Which of 10 crystals of space group P2_1/c has a density of 13.054 g/cm³, to within 0.400 g/cm³? To answer this, the density is calculated candidate by candidate with PET-OMAD-S, using UPET 0.3.1. The following table lists the mean atomic mass of each candidate, which is already known.

```
candidate,mean atomic mass (u)
ZrHfSe4,97.60
GeSe2O6,36.29
Pt2SiGe,122.72
ZrHfS4,66.33
MgSiO3,20.08
NaSb,72.38
Pt5Se4,143.48
LiYO2,31.96
ZrHfO4,55.62
GeO2,34.88
```

Since earlier results for crystals of space group P2_1/c show a higher density mostly accompanying a higher mean atomic mass, this relation serves as a guide in the search.

For NaSb, with which the search opens, the result is 4.115 g/cm³.

The result is below the target, so we continue with Pt5Se4, a candidate with a higher mean atomic mass (143.48 u), and obtain 12.995 g/cm³.

The crystal therefore matches the target within the tolerance and is the one the search was looking for.